Strain along [001] under uniaxial stress required for a given density of SrSe (rock salt)

The aim is to find the strain along [001] under uniaxial stress at which SrSe (rock salt) has a density of 4.624 g/cm³, within 0.004 g/cm³. The density is calculated with PET-OMAD-S in UPET. The settings at which a run can be performed are -0.75, 0, +0.75 and +1.5 %, and no intermediate values are available.

A first calculation at 0 % gives 4.649 g/cm³. The current value is too high. Since stretching a crystal usually lowers its density, the next run moves to +0.75 %, which gives 4.622 g/cm³. The target is met at +0.75 %, with 4.622 g/cm³, after two runs. Interpolated between the calculated points, exactly 4.624 g/cm³ lies at about +0.694 %.